**A crystal with the wanted mean nearest-neighbour distance among crystals that contain hafnium**

The question was which of these 11 crystals that contain hafnium has a mean nearest-neighbour distance of 1.95 Å, give or take 0.03 Å. I ran the candidates one by one with PET-OMAD-S in UPET. Each candidate's mean atomic mass was already available:

| candidate | structure | mean atomic mass (u) |
|---|---|---|
| ZrHfTi2Si4Ge4 | C2 | 64 |
| Hf3C2 | P6_3/mmc | 112 |
| HfSn3Se8 | I-42m | 97 |
| Zr3Hf3N8 | Imm2 | 66 |
| ZrHf2TiO8 | I-42m | 52 |
| HfTi2VSi4 | Pmm2 | 55 |
| Hf2Nb2MoN5 | I4mm | 71 |
| Hf4CN3 | I4/mmm | 96 |
| HfSi5C6 | P3m1 | 33 |
| HfSi2N4 | R3m | 42 |
| Hf3C2N | Immm | 96 |

Among crystals that contain hafnium, a higher mean atomic mass mostly goes with a larger mean nearest-neighbour distance. That guides the choice here.

First up was HfTi2VSi4. The result was 2.56 Å. That is too high, so I picked a crystal with a lower mean atomic mass: HfSi5C6, at 33 u. It gave 1.91 Å. The last two results, on a straight line, call for a mean atomic mass near 34 u. Among the remaining crystals, HfSi2N4 is closest with 42 u. Its result was 1.87 Å. That didn't follow the rule. The result for HfSi2N4 moved away from the target, so more than mean atomic mass matters here. I kept going. To raise the result, we selected ZrHf2TiO8, whose mean atomic mass of 52 u was higher, and obtained 1.97 Å. That matches 1.95 Å within the tolerance. This is the one. It took four runs.